### Which of the crystals that contain niobium has the wanted degree of spin polarisation near the Fermi level

Target: a degree of spin polarisation near the Fermi level of 23.4 %, give or take 3.0 %. Candidates: 14 crystals that contain niobium. Method: PBE in Quantum ESPRESSO, one crystal per run. The geometries come from an earlier relaxation with PBEsol, not from the method used for the values.

The mean atomic mass of every candidate is already known:

| candidate | mean atomic mass (u) |
|---|---|
| NbMoO5 (Amm2) | 38.41 |
| NbCrS4 (Cmmm) | 45.52 |
| NbVO4 (I-4m2) | 34.64 |
| Ti2NbO6 (C222) | 31.63 |
| Hf2Nb2CrN5 (I4/mmm) | 66.48 |
| NbCrSe4 (Cmmm) | 76.80 |
| NbCrO4 (Cmmm) | 34.82 |
| NbMnC (I-4m2) | 53.29 |
| TiNbO4 (P-4m2) | 34.13 |
| NbVO4 (Cmmm) | 34.64 |
| Nb2VN3 (Immm) | 46.46 |
| NbFe (Cmmm) | 74.38 |
| NbMn (Cmmm) | 73.92 |
| NbVO4 (P-4m2) | 34.64 |

In earlier results for crystals that contain niobium, mean atomic mass and degree of spin polarisation near the Fermi level mostly move in opposite directions: a higher mean atomic mass, a lower degree of spin polarisation near the Fermi level. That tells us where to look.

1. The first crystal calculated is NbFe. Result: 5.9 %.
2. The result is below the target, so we move to a lower mean atomic mass. Hf2Nb2CrN5 has 66.48 u and gives 14.2 %.
3. A straight line through the last two results puts the target at a mean atomic mass of about 57.72 u. Of the candidates left, NbMnC comes nearest, at 53.29 u, and gives 24.1 %.

That fits, so the search stops with this crystal after three runs.